### Screening crystals that contain nitrogen for a specified effective electron mass

Which of 12 crystals that contain nitrogen has an effective electron mass of 0.44 mₑ, within 0.01 mₑ? To find out, the effective electron mass was calculated for one candidate after another with PBE+D3 in CP2K. The geometries come from an earlier relaxation with PBE.

Earlier calculations give the minimum direct gap for every candidate, as shown in the following table.

```
candidate   structure  minimum direct gap (eV)
Ge2N2O         Cmc2_1                      2.8
Li16Sb2N8O        R-3                      2.6
Zn2GeSnN4          Pc                      0.8
Si3Ge3N8         Imm2                      2.1
Al2Ga3InN6         Cm                      1.6
Al3Ga2InN6         Cm                      2.0
B2PN            P-4m2                      0.5
AlGa4In3N8         Pm                      0.6
B4P3N            Pmm2                      0.8
Al2InN3            Cm                      1.8
Ge2SiN4           R3m                      1.9
Ge3Sn3N8           R3                      0.6
```

Among crystals that contain nitrogen, previous results show that the effective electron mass is mostly larger where the minimum direct gap is larger, so the choice was guided by the minimum direct gap. The search started with Si3Ge3N8, giving an effective electron mass of 0.37 mₑ. Since the result is too low, I moved to Li16Sb2N8O, whose minimum direct gap is larger at 2.6 eV, and this gives 0.44 mₑ. The result is within the tolerance of the target, which means this is the crystal being looked for. The search took two runs.